**Searching among crystals that contain zinc for a target minimum direct gap**

Calculations with PBE0+SOC in the unnamed code are used, one candidate at a time, to find which of 9 crystals that contain zinc has a minimum direct gap of 5.49 eV to within 0.10 eV. From earlier calculations, the volume per atom is available for every candidate. These values appear in the table that follows.

```
candidate,structure,volume per atom (Å³)
TiZn2SnO6,R3,10.68
TiZn2PbO6,R3,11.14
Mg2Zn3SeS4,I-4m2,21.61
Zn3Be2SeS4,I-4m2,18.13
TiZn2GeO6,R3,9.81
HfTiZn2O6,R3,10.85
Zn3Hg2SeS4,I-4m2,22.65
ZrTiZn2O6,R3,10.90
Zn3Cd2SeS4,I-4m2,22.56
```

Earlier results for crystals that contain zinc show that those with a larger volume per atom mostly have a smaller minimum direct gap. This guides the choice among the candidates.

A first calculation for Zn3Hg2SeS4 yields 1.85 eV. With the value too low, TiZn2GeO6 follows, having a smaller volume per atom of 9.81 Å³. It gives 5.56 eV. This crystal is therefore the one that was sought.